Matching a wanted volume per atom among crystals of space group P-4m2 that contain phosphorus

Which of 11 crystals of space group P-4m2 that contain phosphorus has a volume per atom of 22.968 Å³, within 0.400 Å³? We calculate the volume per atom of one candidate at a time with r2SCAN in GPAW.

The mean atomic mass of every candidate is already known, as the table below lists.

| candidate | mean atomic mass (u) |
|---|---|
| Li2Zn2AsP | 41.8 |
| Al2SbP | 51.7 |
| In2AsP | 83.9 |
| GaAlP2 | 39.7 |
| AlInP2 | 50.9 |
| Ga2SbP | 73.0 |
| GaInP2 | 61.6 |
| In2PN | 68.7 |
| In2SbP | 95.6 |
| AlBP2 | 24.9 |
| AlInSbP | 73.6 |

Among crystals of space group P-4m2 that contain phosphorus, a higher mean atomic mass mostly goes with a larger volume per atom, according to earlier results. The search uses this to pick its next candidate.

The search starts with In2SbP. Its volume per atom is 30.027 Å³. That is too high, so we pick a crystal with a lower mean atomic mass: GaInP2, with 61.6 u. It gives 23.023 Å³. This crystal fits the target, and the search finishes after two runs.